The aim was to find the strain along [100] under uniaxial stress that brings the transverse strain of Cd2Ge2AsP3 (C2) to 0.5 %, within 0.1 %. I calculated it with PET-OMat-S in UPET. The answer has to come from runs at -2, -1, +1 and +2 %, as I cannot run at any other setting.

At +2 %, the first run gives -0.6 %.

So far the value is too low. Since a crystal that is stretched in one direction usually shrinks across it, I moved to +1 %, which gives -0.3 %.

The linear estimate from the last two runs is about -1.7 %. I used -2 %, the nearest setting available, and it gives 0.6 %.

The result meets the target of 0.5 % within the tolerance, so the search ends after three runs.